At which pressure does the density of LaAlO3 (cubic perovskite) come to 6.94 g/cm³, within 0.02 g/cm³? To answer this, PBEsol+D3 calculations are run in SIESTA 5.4.2 at several settings. Only the settings 0, 3, 6, 9 and 12 GPa can be computed.

The starting point is 3 GPa, and the result there is 6.75 g/cm³.

Because pressure raises the density, and the value so far is too low, the workflow moves to 9 GPa. This run gives 6.93 g/cm³.

That is close enough to the target of 6.94 g/cm³, and the search stops after two runs.